Tuning the minimum direct gap of ScAlN2 (P3m1) by pressure

This search looks for the pressure at which the minimum direct gap of ScAlN2 (P3m1) hits 3.340 eV to within 0.010 eV, using PBE as implemented in Quantum ESPRESSO. The setup allows runs at 0, 3, 6 and 9 GPa and at nothing in between.

Starting point: 3 GPa, which gives 3.258 eV.

We are below the target and do not yet know which way to move. So the next run is at 9 GPa, which gives 3.365 eV.

The target lies between the results at 3 GPa and 9 GPa, so the next run is at 6 GPa, between the two. It gives 3.305 eV.

Between the neighbouring settings 6 GPa and 9 GPa the result passes through 3.340 eV, but neither run lands within the tolerance. The nearest is 9 GPa with 3.365 eV. A straight line between the two results puts the crossing at about 7.7 GPa. No setting is found.

All runs from the steps above are gathered here in order of execution.

<table>
<tr><th>pressure (GPa)</th><th>minimum direct gap (eV)</th></tr>
<tr><td>3</td><td>3.258</td></tr>
<tr><td>9</td><td>3.365</td></tr>
<tr><td>6</td><td>3.305</td></tr>
</table>